# Adjusting biaxial strain in the (001) plane to reach a given mean nearest-neighbour distance in CrWSi4 (Cmmm)

Goal: a mean nearest-neighbour distance of 2.531 Å for CrWSi4 (Cmmm), within 0.001 Å, set by biaxial strain in the (001) plane. All runs are LDA calculations in VASP 6.6.1. The available settings are limited to -1.6, -0.8, 0, +0.8 and +1.6 %. No other values can be run.

At 0 %, the result is 2.520 Å. The current value is too low, and stretching a crystal usually moves its atoms apart. The search therefore moves to +1.6 %. The result there is 2.531 Å. With this result inside the tolerance, the search ends. It took two runs.